Reaching a target band gap for Si3N4 (P31c) by varying the biaxial strain in the (0001) plane

At which biaxial strain in the (0001) plane does the band gap of Si3N4 (P31c) reach 4.44 eV, within 0.05 eV? We answer this with PBE calculations in VASP. Runs are only possible at the following settings: -2.4, -1.2, 0, +1.2 and +2.4 %.

We start at +2.4 %, which gives 4.17 eV. With the first run already at an end of the range and its value too low, there was just one direction left to go. Moving that way to 0 % gave 4.66 eV. From a linear estimate based on the last two runs, the target lies at about +1.1 %. Running at +1.2 %, the nearest available setting, yields 4.43 eV. This meets the tolerance, and the search ends here, having taken three runs in total.